Band gap of Si (P6_3/mmc) as a function of biaxial strain in the (11-20) plane

At which biaxial strain in the (11-20) plane does the band gap of Si (P6_3/mmc) reach 0.515 eV, within 0.010 eV? Calculations with rSCAN in Quantum ESPRESSO answer this. All calculations use crystal structures relaxed previously with PBEsol. The available settings are limited to 0, +1, +2 and +3 %.

The search starts at 0 %, which gives 0.700 eV.

With the extreme setting, the first result was too high. The search therefore continued on the one remaining side with +1 %, which gave 0.608 eV.

A linear estimate from the last two results puts the target near +2.0 %. The closest setting is +2 %, which gives 0.521 eV.

The value is close enough to the target, so no further run is needed. The search took three runs.